Calculations with PBE+D3 in ABINIT 10.8.3 were used to establish the biaxial strain in the (0001) plane at which SiO2 (P3_121) attained a band gap of 5.69 eV, with a tolerance of 0.01 eV. Before the properties were calculated, each structure had been relaxed at the PBE level. The grid of settings comprised -2.4, -1.6, -0.8 and 0 % only.

The initial setting was 0 %, giving 5.65 eV.

A value that was too low came from the first run, which used an extreme setting. The remaining settings all lay on one side, so −0.8 % was taken next, with a result of 5.69 eV. This agreed with the target of 5.69 eV within the tolerance, and no more runs were needed after two runs.